## Biaxial strain in the (0001) plane and the volume per atom of GaInSbAs (R3m)

We seek the biaxial strain in the (0001) plane that brings the volume per atom of GaInSbAs (R3m) to 28.223 Å³, within 0.100 Å³, using PBE+D3(BJ) calculations in CP2K. Given: calculations can be carried out at -4.5, -3, -1.5 and 0 % and at no intermediate or further setting.

First run, at 0 %: 29.189 Å³. The value so far is too high. Since stretching a crystal usually gives it more volume, the next setting is -1.5 %, on the side this indicates. It gives 28.593 Å³. Estimate (straight line, last two runs): -2.4 %. Available setting closest to it: -3 %, with 28.010 Å³. Between -3 % and -1.5 % there is no further setting, and the target of 28.223 Å³ lies between their results. Neither result is within the tolerance. The best available is -3 %, which gives 28.010 Å³. Interpolating linearly gives an estimate of about -2.5 % for the target.